### Finding the strain along [010] under uniaxial stress that gives Sr2TaAlO6 (C2/m) the mean nearest-neighbour distance we want

You wanted to know at which strain along [010] under uniaxial stress Sr2TaAlO6 (C2/m) has a mean nearest-neighbour distance of 2.0822 Å, to within 0.0009 Å. I ran PBEsol in GPAW 26.7.0 at several settings to find out. The setup allows runs at -1.5, 0, +1.5 and +3 %, but not at any other setting.

Starting at 0 %, the calculation gave 2.0805 Å. With the current value too low, and given that stretching a crystal usually moves its atoms apart, the sensible next step was +3 %. It produced 2.0855 Å. Going by a straight line through the last two points, about +1.0 % should hit the target. The nearest setting, +1.5 %, gave 2.0828 Å. This lands close enough to the target of 2.0822 Å, and the search ended after three runs.